This memo sets out a search among 14 crystals that contain arsenic for a volume per atom of 26.20 Å³ within 0.70 Å³, calculating one candidate at a time with r2SCAN in VASP. Each candidate's mean atomic mass is known in advance, as shown here.

```
candidate    structure  mean atomic mass (u)
Ag3Bi2AsSe6      P-3m1                   108
In3AsP2         Pmn2_1                    80
AlGa2As2N           Cm                    55
Ba3AsN           Pm-3m                   100
AlIn4As5           R3m                    86
AlGaIn8As10         Cm                    88
Al4AsP3             Cm                    34
MgIn2SnAs4          P1                    84
AlGaInSbAs2         Pm                    81
GaInAsP           Ima2                    73
AlIn2BAs4         Pmm2                    71
Be3AsP            Pmm2                    27
Ga4AsN3           P3m1                    49
Cs3As            Fm-3m                   118
```

In crystals that contain arsenic, earlier calculations show the volume per atom tending to be larger when the mean atomic mass is higher. Candidates are chosen with this in mind.

1. The first calculation, for AlGa2As2N, yields 18.25 Å³.
2. This is below the target, so a crystal with a higher mean atomic mass was chosen next: AlGaInSbAs2, whose mean atomic mass is 81 u. It gives 26.72 Å³.

That matches the target of 26.20 Å³, so this is the crystal being looked for.